Calculations at the LAK level in VASP were used to locate the biaxial strain in the (001) plane at which SiGe2 (I4_1/amd) attains a density of 4.067 g/cm³, to within 0.010 g/cm³. Runs can be carried out only at 0, +1, +2 and +3 %, with no intermediate settings.

We began at 0 %, which yields 4.208 g/cm³. With the current value too high, the choice of the next setting follows from the fact that stretching a crystal usually lowers its density. Accordingly, +2 % is calculated next and yields 4.097 g/cm³. From a straight line through the last two points, the target should lie at roughly +2.5 %. The run at +3 %, the nearest setting available, yields 4.044 g/cm³. Although the target of 4.067 g/cm³ falls between the results for +2 % and +3 %, which are neighbours among the available settings, neither lies within the tolerance. We therefore report +3 % as the closest setting, with 4.044 g/cm³. A straight line through the two results crosses the target at about +2.6 %.

The following table gathers the complete set of runs from the preceding discussion, ordered as they were made.

```
strain (%),density (g/cm³)
0,4.208
2,4.097
3,4.044
```